I want to find, among 15 crystals that contain aluminium, one with a transverse speed of sound of 1.950 km/s, within 0.080 km/s. I compute the candidates one after another with PET-OMAD-S in UPET.

Before starting, I collect the known volume per atom of each candidate from earlier calculations in a table.

| candidate | volume per atom (Å³) |
|---|---|
| AlGa5N6 (P3m1) | 11.23 |
| Al2O3 (Cmc2_1) | 13.33 |
| Al2AsP (Pmmm) | 16.97 |
| AlIn5Sb4As2 (P3m1) | 31.44 |
| Al2In2Sb3As (Fmm2) | 29.99 |
| Sc3AlGaN5 (Cmcm) | 10.37 |
| YAlIn2N4 (Pm) | 14.57 |
| AlGa3P3N (R3m) | 17.55 |
| GaAlP2 (R3m) | 20.29 |
| TiAl3 (Cmmm) | 15.84 |
| Al6P5N (P31m) | 18.31 |
| Al5GaIn6As2P10 (P1) | 23.14 |
| GaAl3As4 (P-43m) | 22.88 |
| Al3InAs4 (P-43m) | 24.11 |
| AlGaSbAs (P3m1) | 25.61 |

In earlier results for crystals that contain aluminium, the ones with a larger volume per atom have mostly shown a lower transverse speed of sound. This guides which candidate I try next.

1. The first candidate is AlGa5N6, which gives 4.281 km/s.
2. The last value is too high. I continue with AlGaSbAs, whose volume per atom of 25.61 Å³ is larger, and get 2.465 km/s.
3. I estimate with a straight line through the last two results that the target lies at a volume per atom of about 29.69 Å³. The nearest remaining candidate, Al2In2Sb3As (29.99 Å³), gives 2.203 km/s.
4. Too high. The next candidate has a larger volume per atom: AlIn5Sb4As2 (31.44 Å³). The result is 1.961 km/s.

The result is close enough to 1.950 km/s, so this crystal is my answer.